Finding among crystals that contain tin a crystal with a given band gap

Which of 11 crystals that contain tin has a band gap of 2.66 eV, within 0.09 eV? The band gap is calculated for one candidate at a time with LDA in FLEUR. The crystal structures used here were relaxed beforehand with PBE. For all candidates, the mean atomic mass is available before the search begins. The values are as follows.

| candidate | structure | mean atomic mass (u) |
|---|---|---|
| Cu7Ag2Sn2Sb | P3m1 | 85 |
| GeSnN2 | R3m | 55 |
| Si2Sn | P3m1 | 58 |
| SnPb2Te2Se | P-3m1 | 145 |
| TaInSn2O6 | P4/mmm | 63 |
| SiSnC2 | P6_3mc | 43 |
| Sr2ZrSnO6 | P4/mmm | 48 |
| Ni2CuSn | Amm2 | 75 |
| Mg6SiSn2 | Immm | 46 |
| Mg2SnO4 | Pbam | 33 |
| SnPbBiP | R3m | 141 |

The choice of candidates is guided by earlier results for crystals that contain tin: there, a higher mean atomic mass mostly comes with a smaller band gap.

Starting with Cu7Ag2Sn2Sb, the calculated band gap is 0.00 eV.

Because the value is too low, the search turns to Mg2SnO4, which has a lower mean atomic mass (33 u). The calculation gives 2.60 eV.

With this result inside the tolerance, the crystal is identified, and the workflow stops after two runs.